Among 17 crystals that contain samarium, the aim is to find one whose density of states near the Fermi level equals 3.2 states/eV per atom to within 0.1 states/eV per atom. Candidates are calculated one after another with PBEsol in VASP.

Earlier calculations give the volume per atom of each candidate, listed in the following table.

```
candidate                  volume per atom (Å³)
Sm2SbO2 (I4/mmm)                          20.21
SmO (rock salt)                           15.10
SmBiTe (P4/nmm)                           30.21
RbSmTe2 (R-3m)                            37.99
LaSm (P4/mmm)                             33.14
SmClO (P4/nmm)                            17.18
KSmO2 (P6_3/mmc)                          19.59
SmLuTe2 (R-3m)                            28.81
SmY (P4/mmm)                              31.89
Sm2CuO4 (I4/mmm)                          12.57
SmGd2AlN (P4/mmm)                         22.30
SmCo2Ge2 (I4/mmm)                         15.87
SmBi (rock salt)                          33.28
SmCuO3 (cubic perovskite)                 10.71
LaSm (R-3m)                               33.34
LaSmCu2Rh2 (Imm2)                         17.26
SmNi2Si3 (P6/mmm)                         14.17
```

For crystals that contain samarium, earlier results indicate that the volume per atom and the density of states near the Fermi level mostly rise together: a larger volume per atom tends to accompany a higher density of states near the Fermi level. The choice of candidates follows this. The first candidate is LaSmCu2Rh2, with a density of states near the Fermi level of 1.9 states/eV per atom. Too low a value calls for a larger volume per atom, so SmLuTe2 (28.81 Å³) follows. It gives 2.2 states/eV per atom. To raise the value, the next candidate is LaSm (R-3m), with a larger volume per atom of 33.34 Å³. Its result is 4.6 states/eV per atom. A straight line through the last two results places the target at a volume per atom of about 30.70 Å³. Of the remaining candidates, SmBiTe comes closest with 30.21 Å³, and it gives 3.3 states/eV per atom. At 3.3 states/eV per atom, the result for SmBiTe satisfies the target, and the search ends here.